The aim is a minimum direct gap of 4.659 eV (tolerance 0.010 eV) for Lu2Si2O7 (C2/m), to be reached by adjusting the strain along [100] under uniaxial stress. All runs are carried out with GPAW at the PBEsol level. The available settings are restricted to -2.4, -1.2, 0, +1.2 and +2.4 %.

Starting at 0 %, the calculation yields 4.617 eV. This is too low. Since one run does not show which direction to take, a second run is made at +2.4 %, giving 4.499 eV. A straight line through the last two runs reaches the target at about -0.9 %. The nearest available setting, -1.2 %, gives 4.664 eV. The result agrees with the target, 4.659 eV, to within the tolerance. The search is therefore stopped.